We searched 13 crystals that contain manganese for one with a net spin moment per atom of 1.17 μB, within 0.06 μB, calculating the net spin moment per atom of each candidate in turn with optB88-vdW in VASP. Before these calculations, the structures were relaxed with PBEsol.

The table below gives the density of states near the Fermi level for each candidate, taken from calculations made earlier.

```
candidate	structure	DOS within 0.2 eV of the Fermi level (states/eV per atom)
MnFe3	P4/mmm	1.03
MnCo3Sn3Pb	R3	0.82
Mn3Co3Ni2N2	Pmmm	0.95
Mn2CdGeO6	P-3m1	0.37
BaNbMnP2	I-4m2	0.53
V2MnFe	P4/mmm	0.95
MnFe2Pd5Pt2	P4mm	1.04
MnSi	zinc blende	0.63
Mn2ZnNi4Si	R-3m	0.63
MnSi	P6_3/mmc	0.98
TaMnSi2Pb2	C2/m	0.61
Mn4AlGaC2	P-6m2	0.63
MnFe3Co2	P4/mmm	1.06
```

Earlier results for crystals that contain manganese showed that those with a higher density of states near the Fermi level mostly had a larger net spin moment per atom, and this guided the choice of candidates. The first candidate was BaNbMnP2, whose net spin moment per atom came out at 0.34 μB. Because the last result was too low, MnCo3Sn3Pb, with a higher density of states near the Fermi level of 0.82 states/eV per atom, was calculated next and gave 0.33 μB. MnCo3Sn3Pb did not follow the rule of thumb, and its result ended further from the target. The density of states near the Fermi level therefore did not fully decide the outcome, and we carried on. Since the value was too low, the next candidate had a higher density of states near the Fermi level. This was MnFe3Co2, with a density of states near the Fermi level of 1.06 states/eV per atom, and it gave 1.96 μB. Since the value was too high, the next candidate had a lower density of states near the Fermi level. This was Mn3Co3Ni2N2, with a density of states near the Fermi level of 0.95 states/eV per atom, and it gave 1.10 μB. The value fell short of the target, so the search turned to a crystal with a higher density of states near the Fermi level, MnSi (P6_3/mmc) at 0.98 states/eV per atom. The result was 0.95 μB. With MnSi (P6_3/mmc), the result moved away from the target although the rule of thumb suggested otherwise, so the density of states near the Fermi level was not the only factor at work. The search continued. Because the last result was too low, MnFe2Pd5Pt2, with a higher density of states near the Fermi level of 1.04 states/eV per atom, was calculated next and gave 1.17 μB. This crystal met the requirement, and no further candidates were checked.